**InS (single layer): the strain along a shortest lattice vector under uniaxial stress needed for a target electron affinity**

At which strain along a shortest lattice vector under uniaxial stress does the electron affinity of InS (single layer) reach 4.57 eV, within 0.01 eV? PBEsol calculations in ABINIT 10.8.3 answer this. The accessible settings are limited to -2.4, -1.2, 0, +1.2 and +2.4 %.

The search starts at −1.2 %, which gives 4.49 eV. Below the target, and with one run the way to go is unclear. The run at +1.2 % gives 4.57 eV. That result meets the target of 4.57 eV within the tolerance. The search stops after two runs.